## Finding the strain along [110] under uniaxial stress that gives NaAu2 (cubic Laves) a target uniaxial stress

This search asks at which strain along [110] under uniaxial stress the uniaxial stress of NaAu2 (cubic Laves) reaches 1.377 GPa, within 0.100 GPa. PBEsol calculations in SIESTA 5.4.2 answer it. Runs exist only at the following settings: -1.5, -0.75, +0.75 and +1.5 %.

The first run, at +0.75 %, gives 0.736 GPa. The current value is too low, and more stretching needs more tensile stress. The search therefore continues with +1.5 %, where it finds 1.411 GPa. With this result inside the tolerance, the search is complete.